The task is to find the biaxial strain in the (0001) plane for which the minimum direct gap of SnSe2 (CdI2 type) equals 1.499 eV, allowing 0.040 eV. Runs are done with G0W0@LDA in ABINIT 10.8.3. These calculations use geometries relaxed earlier with PBE+D3(BJ). Only -1, 0, +1 and +2 % can be run, and nothing else is available.

At +2 % the result is 0.637 eV. A value below the target at the end of the range leaves only one direction open. The run with 0 % comes next and gives 1.233 eV. The last two runs, joined by a straight line, meet the target at roughly −0.9 %. Using −1 %, the nearest available, gives 1.521 eV. Inside the tolerance, so search finished. Total: three runs.